# Adjusting the biaxial strain in the (001) plane to set the strain normal to the plane of Sc2Ni3Ru3C2 (P-4m2)

We sought the biaxial strain in the (001) plane at which the strain normal to the plane of Sc2Ni3Ru3C2 (P-4m2) reaches −0.73 %, within 0.20 %, using PBE calculations in the unnamed plane-wave code. Runs can be carried out only at -2, -1, +1 and +2 %, with no intermediate settings.

We began at +2 %, which yields −1.49 %.

With the current value too low, the choice of the next setting follows from the fact that a crystal that is stretched in a plane usually gets thinner across it. Accordingly, −1 % is calculated next and yields 0.84 %.

From a straight line through the last two points, the target should lie at roughly +1.0 %. The run at +1 %, the nearest setting available, yields −0.77 %.

With this result inside the tolerance, the search stops, having taken three runs in total.